### Matching a minimum direct gap within crystals of space group I4/mmm

Target: a minimum direct gap of 2.62 eV ± 0.20 eV, among 15 crystals of space group I4/mmm. Each minimum direct gap is calculated individually with r2SCAN+D3(BJ) in VASP 6.6.1. Known values of volume per atom from earlier calculations are collected here for all candidates.

| candidate | volume per atom (Å³) |
|---|---|
| Ca4CI4 | 29.16 |
| Na2La2BiCl5 | 34.39 |
| PbF4 | 14.29 |
| HgF | 18.03 |
| HgI | 35.89 |
| Na2La2NCl5 | 27.14 |
| Ca4As2O | 22.34 |
| SnF4 | 12.77 |
| BaS2 | 27.96 |
| HgCl | 27.24 |
| Na2La2AsCl5 | 31.34 |
| LiF | 9.56 |
| Ca4Bi2O | 26.03 |
| Na2La2SbCl5 | 33.75 |
| Ca4P2O | 21.38 |

In earlier results for crystals of space group I4/mmm, the minimum direct gap is mostly smaller where the volume per atom is larger. The search relies on this within these crystals.

We start with Na2La2SbCl5. Its minimum direct gap comes out as 0.28 eV.

The result is below the target. We move to a smaller volume per atom and try Ca4Bi2O (26.03 Å³), which gives 1.47 eV.

A linear estimate from the last two results points to a volume per atom near 18.57 Å³. The closest remaining candidate is HgF, at 18.03 Å³, with a result of 2.72 eV.

It is the crystal that was looked for, found after three runs.